# Finding the biaxial strain in the (001) plane that gives NbRuPb2O6 (P4/mmm) the wanted density

Question: at which biaxial strain in the (001) plane does NbRuPb2O6 (P4/mmm) reach a density of 8.97 g/cm³, to within 0.01 g/cm³? The answer comes from PBE calculations run in VASP 6.6.1. We only have calculations at -2.25, -1.5, -0.75 and 0 %, so those are the settings to choose from.

At 0 %, the first result is 8.88 g/cm³. So far the result is too low. We know that stretching a crystal usually lowers its density, so the search moves to -1.5 %. That run gives 9.06 g/cm³.

The last two points, joined by a straight line, hit the target at about -0.75 %. At -0.75 %, the nearest setting on offer, the result is 8.97 g/cm³. That result is within the tolerance, which ends the search.